Among 9 crystals that contain oxygen, the search is for a crystal with a density of 3.022 g/cm³, allowing 0.200 g/cm³. Each candidate's density is computed in turn with PBEsol in VASP 6.6.1.

The candidates are listed below together with their mean atomic mass, which is known beforehand.

| candidate | mean atomic mass (u) |
|---|---|
| Sr2HfNbO6 (I4/m) | 54.26 |
| HfTi2Pb3O9 (Cmmm) | 69.32 |
| BaMnO3 (R-3m) | 48.05 |
| HfTa2NbO8 (Pmmm) | 63.44 |
| Na3MnPCO7 (P2_1/m) | 21.45 |
| SnO2 (C2) | 50.24 |
| GdNbO4 (C2/c) | 52.36 |
| ReW3O12 (P4/mmm) | 58.11 |
| Zn4CdO5 (I-4m2) | 45.39 |

Earlier results for crystals that contain oxygen show that those with a higher mean atomic mass mostly also have a higher density, and this guides the choice among the candidates.

1. For Zn4CdO5, the first crystal examined, the result is 5.969 g/cm³.
2. The result exceeds the target, and the search turns to a lower mean atomic mass. The choice is Na3MnPCO7, at 21.45 u, which yields 2.990 g/cm³.

This crystal fulfils the requirement, and no further candidates need to be examined.